The thickness of a film with (001) faces at which ZnS (P4_2/mnm) reaches a given minimum direct gap

This part of the data set asks at which thickness of a film with (001) faces the minimum direct gap of ZnS (P4_2/mnm) reaches 3.145 eV, within 0.040 eV. The answer comes from calculations with r2SCAN in VASP. The settings covered by the runs are 3.8, 7.6, 11.4 and 15.2 Å. No other settings can be checked with this data.

The search starts at 11.4 Å, where the result is 2.964 eV. The value is below the target, and a single run does not show the direction to take. A second run at 15.2 Å gives 2.922 eV. Since the result moved away from the target, a run is made at 7.6 Å instead. It gives 3.138 eV. That lies close enough to the target of 3.145 eV, so no further runs are needed.